Selecting crystals of space group P3m1 that contain nitrogen by longitudinal speed of sound

This entry seeks, among 12 crystals of space group P3m1 that contain nitrogen, one with a longitudinal speed of sound of 8.6 km/s, within 0.1 km/s. The longitudinal speed of sound is calculated for one candidate at a time with PET-OMAD-S in UPET 0.3.1.

From earlier calculations, the mean nearest-neighbour distance of every candidate is already known:

| candidate | mean nearest-neighbour distance (Å) |
|---|---|
| YScInN3 | 2.3080 |
| ZrTi2W3N6 | 2.1574 |
| Hf2TiNb3N6 | 2.1795 |
| ZrHf2CN2 | 2.2444 |
| Ga5BP2N4 | 1.9231 |
| AlGa3In2N6 | 1.9623 |
| AlB2N3 | 1.6121 |
| Ga3SbPN | 2.2125 |
| MgTiAlInN4 | 2.0030 |
| ScAlGa2N4 | 1.9462 |
| AlWCN | 1.9522 |
| B3AsPN | 1.7969 |

Earlier results for crystals of space group P3m1 that contain nitrogen show that those with a larger mean nearest-neighbour distance mostly have a lower longitudinal speed of sound. This guides the choice among the candidates. Starting with Ga3SbPN gives 4.5 km/s. The value is below the target. A candidate with a smaller mean nearest-neighbour distance, B3AsPN at 1.7969 Å, gives 8.9 km/s. With the result too high, Ga5BP2N4 is chosen for its larger mean nearest-neighbour distance of 1.9231 Å. It returns 7.0 km/s. Results so far, together with the search rule, put the mean nearest-neighbour distance of the sought crystal between 1.7969 Å and 1.9231 Å. Among the untried candidates, none lies in this range, so the search stops here after three runs. The closest value, 8.9 km/s, was that of B3AsPN.